## Searching among crystals of space group P4/mmm that contain oxygen for a crystal with a chosen effective electron mass

Among 12 crystals of space group P4/mmm that contain oxygen, one with an effective electron mass of 0.21 mₑ within 0.02 mₑ is sought. The calculations use PBEsol in VASP 6.6.1, one candidate at a time. Listed here is band gap for the candidates, as found in earlier calculations.

```
candidate   band gap (eV)
Sr3Hf2SnO9          3.040
KYZr2O6             2.663
LuPb2SbO6           0.336
LaTa2AgO7           1.688
Ba2Zr3SnO9          3.088
LaTa2TlO7           2.096
KYSn2O6             1.478
Mg2TiGeO6           1.761
Y3ClO4              1.441
NaHf2BiO6           1.981
GaPb2SbO6           0.651
Ti2SnPb3O9          1.716
```

Among crystals of space group P4/mmm that contain oxygen, a larger band gap has mostly gone with a larger effective electron mass in earlier results, and the choice here follows this.

For the first candidate, LaTa2TlO7, the effective electron mass comes out at 0.50 mₑ.

Too high. Next is GaPb2SbO6, whose band gap of 0.651 eV is smaller, with a result of 0.22 mₑ.

The search is complete after two runs, since this crystal meets the target.